This search aims to find which of 8 crystals that contain potassium reaches an electronic permittivity of 3.265, to within 0.040. The calculations use LDA in VASP, one crystal after another. What earlier calculations tell us about the minimum direct gap of the candidates is summarised in this table.

| candidate | minimum direct gap (eV) |
|---|---|
| K2Se (antifluorite) | 2.294 |
| KHF2 (I4/mcm) | 7.294 |
| KNaH4N2 (Pm) | 1.912 |
| Cs2KYF6 (Fm-3m) | 6.827 |
| K2S (antifluorite) | 2.607 |
| K2O (antifluorite) | 2.650 |
| K2CdSe2O6 (R-3m) | 4.149 |
| RbKIBr (R3m) | 3.664 |

Among crystals that contain potassium, the minimum direct gap and the electronic permittivity tend to move in opposite directions in earlier results, so a larger minimum direct gap points to a lower electronic permittivity. This helps decide where to look.

The search starts with RbKIBr, which gives 2.939.

Being too low, the result points towards a smaller minimum direct gap, so K2Se is tried next. Its minimum direct gap is 2.294 eV, and it yields 3.432.

A linear estimate places the target at a minimum direct gap of around 2.758 eV, so the next candidate is K2O, whose minimum direct gap is 2.650 eV. It gives 3.229.

That is within the tolerance, so this crystal is the one the search was looking for, found after three runs.